# Biaxial strain in the (10-10) plane required for a given mean nearest-neighbour distance of Ga3As2P (P6_3mc)

For Ga3As2P (P6_3mc), the biaxial strain in the (10-10) plane is varied until the mean nearest-neighbour distance equals 2.437 Å within 0.001 Å. Each run uses PBE in GPAW. The settings at which a run can be performed are -0.8, 0, +0.8 and +1.6 %, and no intermediate values are available.

Run 1 is made at 0 %. Result: 2.448 Å.

So far the result is too high. It is known that stretching a crystal usually moves its atoms apart. The next setting is therefore -0.8 %, and it yields 2.437 Å. With this result inside the tolerance of the target, the search is complete.